# Tuning the volume per atom of Li (bcc) through the uniaxial strain along y

The question was what uniaxial strain along y brings the volume per atom of Li (bcc) to 19.1 Å³, give or take 0.1 Å³. I searched for the answer with PBE in the unnamed code. Runs are possible only at -5.68, -1.11, -0.74 and 0 %.

My first run, at 0 %, gave 20.3 Å³.
The last result was too high, and since stretching a crystal usually gives it more volume, -1.11 % was the sensible next setting. That run gave 20.0 Å³.
The last two runs, joined by a straight line, point to about -4.44 %. I went with -5.68 %, the closest I could do, which gave 19.1 Å³.
That falls within the tolerance, so I did not need further runs. It took three runs in all.

Here is the full list of runs, in the order I ran them.

\begin{tabular}{lr}
\hline
strain (\%) & volume per atom (Å³) \\
\hline
0 & 20.3 \\
-1.11 & 20.0 \\
-5.68 & 19.1 \\
\hline
\end{tabular}